It was to be determined at which share of Ba replaced by Pb the density of BaTe (rock salt) comes to 5.60 g/cm³ within 0.10 g/cm³. Calculations were performed with GPAW at the PBE level. No runs can be carried out except at 0, 25, 50, 75 and 100 %.

Initially, 100 % was used, and 7.90 g/cm³ was obtained. A value above the target was obtained in the first run, which used a setting at one end of the range. The search is therefore continued on the one remaining side, with 75 %. The result is 6.98 g/cm³. The direction of the last step was correct, but a larger change was required. At 50 %, 6.20 g/cm³ was obtained. Drawing a straight line through the last two points yields about 31 % for the target. The next run was therefore performed at 25 %, giving 5.54 g/cm³. The tolerance is met, and the search is concluded with four runs in total.